## Screening of films that contain germanium for a given work function

We looked for a work function of 4.867 eV, within 0.030 eV, among 15 films that contain germanium. One candidate at a time was calculated with PBEsol in GPAW.

For each candidate, the mean nearest-neighbour distance has been calculated previously. The values are collected below.

```
candidate,crystal structure,film,mean nearest-neighbour distance (Å)
MoGe2(001),Pnma,4.3 Å,2.52
Ta2NbGe6(001),C222,20.3 Å,2.62
TiTa2Si3Ge3(001),C2,6.7 Å,2.60
PdPtSiGe(100),Pmn2_1,7.2 Å,2.40
PtGe(010),Pnma,5.5 Å,2.46
CoAuSiGe(100),Pmn2_1,5.4 Å,2.33
MnCoGe(11-20),P6_3/mmc,8.0 Å,2.39
Ge2SnPb(100),Pmn2_1,6.6 Å,2.71
W2Si3Ge(010),Cmmm,4.0 Å,2.52
LiPd2Ge(110),Heusler,6.4 Å,2.52
Si2GeC(100),Pmn2_1,5.0 Å,2.00
FeGe(10-10),P6/mmm,5.7 Å,2.40
Pd5PtGe3(010),Amm2,17.3 Å,2.49
Pd2SiGe(100),Pmn2_1,6.9 Å,2.41
AuGe2SbTe5(11-20),P3m1,8.5 Å,2.75
```

In earlier results for films that contain germanium, crystals whose mean nearest-neighbour distance is larger mostly have a smaller work function. We rely on this trend when selecting candidates. For the first candidate, PdPtSiGe(100), the work function came out as 4.745 eV. To raise the result, the next candidate needed a smaller mean nearest-neighbour distance. CoAuSiGe(100), with 2.33 Å, gave 4.601 eV. For CoAuSiGe(100), the result went in the wrong direction. The mean nearest-neighbour distance alone therefore does not settle the outcome. Since the value was below the target, we chose a crystal with a smaller mean nearest-neighbour distance. The choice was Si2GeC(100), at 2.00 Å, which gave 4.855 eV. It is therefore the crystal that was looked for. The search required three runs.